Among 9 crystals with the cubic perovskite structure that contain fluorine, one is sought whose shear modulus lies within 1 GPa of 49 GPa. Each candidate is calculated in turn with r2SCAN in the unnamed plane-wave code.

For each candidate, the volume per atom is already available from previous calculations, as follows.

| candidate | volume per atom (Å³) |
|---|---|
| KMnF3 | 14.6 |
| KCdF3 | 16.9 |
| NaMgF3 | 11.7 |
| RbCdF3 | 17.2 |
| KPdF3 | 15.2 |
| RbMnF3 | 15.1 |
| CsSnF3 | 21.2 |
| KNiF3 | 12.9 |
| KZnF3 | 13.3 |

Earlier work on crystals with the cubic perovskite structure that contain fluorine shows that a larger volume per atom is mostly found together with a lower shear modulus, and this is used to direct the search.

1. The calculation of KZnF3, as first candidate, yields 40 GPa.
2. The result falls short of the target. The next candidate therefore has a smaller volume per atom: NaMgF3 (11.7 Å³), which gives 48 GPa.

This crystal meets the target of 49 GPa, which concludes the search after two runs.